The question was which of 12 hydrogen-doped crystals had a change in volume per atom of 1.3 %, within 0.1 %. The change in volume per atom was calculated with PBE in the unnamed plane-wave code, one candidate at a time.

The distance to the site's neighbours of each candidate was known from earlier calculations and is listed in the following table.

\begin{tabular}{lrrr}
\hline
candidate & crystal structure & defect & mean distance to neighbours (Å) \\
\hline
Ga2O3 & Ia-3 & H-doped, cell of 40 atoms & 2.144 \\
Cu2O & Pn-3m & H-doped, cell of 24 atoms & 1.636 \\
TiO2 & C222\_1 & H-doped, cell of 36 atoms & 1.824 \\
Mg3ZnO4 & R-3m & H-doped, cell of 72 atoms & 2.245 \\
Hf2TiSnO8 & P2 & H-doped, cell of 48 atoms & 2.184 \\
Al2O3 & R-3c & H-doped, cell of 40 atoms & 1.993 \\
YTaO4 & P2\_1 & H-doped, cell of 24 atoms & 2.124 \\
InGaZnO4 & R3m & H-doped, cell of 28 atoms & 2.246 \\
OsO3 & ReO3 type & H-doped, cell of 32 atoms & 1.906 \\
Sr2ZrHfO6 & I4/m & H-doped, cell of 30 atoms & 2.163 \\
MgZn7O8 & Pm & H-doped, cell of 32 atoms & 2.093 \\
Cs3AlF6 & Fm-3m & H-doped, cell of 40 atoms & 1.740 \\
\hline
\end{tabular}

Among hydrogen-doped crystals, a larger distance to the site's neighbours had mostly gone with a larger change in volume per atom in earlier results. The choice of candidates followed this trend.

1. The search began with H-doped Cu2O, which gave -3.6 %.
2. The result fell short of the target, and a candidate with a larger distance to the site's neighbours was chosen, H-doped InGaZnO4 at 2.246 Å. This gave 1.4 %.

It was thus the crystal that had been looked for, with a result matching the target of 1.3 %.